**Share of S replaced by Se as a control on the mean nearest-neighbour distance of VReS4 (single layer)**

We sought the share of S replaced by Se at which the mean nearest-neighbour distance of VReS4 (single layer) reached 2.3315 Å to within 0.0070 Å, using LDA calculations in SIESTA 5.4.2. Only the settings 0, 25, 50, 75 and 100 % were accessible to the calculations.

A first run at 50 % gave 2.3720 Å. Too high, with no direction known from one run: the next run was at 100 % and gave 2.4721 Å. A linear estimate from the last two runs put the target near 30 %, so we ran at 25 %, the closest setting available. It gave 2.3529 Å. Following a straight line through the previous two runs to about 12 %, we ran at the nearest setting, 0 %, and obtained 2.3284 Å. That result lay close enough to the target of 2.3315 Å, so no further runs were made.